The question is which thickness of a film with (110) faces brings the ionisation energy of MgSiN2 (I-42d) to 5.302 eV, within 0.005 eV. Runs with TPSS in VASP are used to find it. The structures were not relaxed at the level used here. They were relaxed beforehand with PBE. Runs could be carried out at 4.9, 6.5, 8.2 and 9.8 Å and at no other setting.

Starting at 6.5 Å, the calculation returns 5.204 eV.
The result lies below the target. To find the direction, a second run follows at 8.2 Å, giving 5.287 eV.
The target has not yet been reached in this direction. Continuing to 9.8 Å gives 5.300 eV.
With this result, the target of 5.302 eV is met within the tolerance. The search is complete.